Finding the strain along [0001] under uniaxial stress that gives Hg8Se3S5 (P3m1) the wanted volume per atom

Here's the question: at which strain along [0001] under uniaxial stress does the volume per atom of Hg8Se3S5 (P3m1) reach 26.721 Å³, to within 0.010 Å³? We answer it with PBEsol calculations in Quantum ESPRESSO. The runs available to us cover -0.8, 0, +0.8 and +1.6 %, and nothing in between.

At -0.8 %, the first calculation comes out at 26.642 Å³. With the value too low, and given that stretching a crystal usually gives it more volume, the next setting to try is 0 %. It gives 26.723 Å³.

Here the result is inside the tolerance, and the search is done after two runs. To get exactly 26.721 Å³, interpolation between the runs suggests about -0.020 %.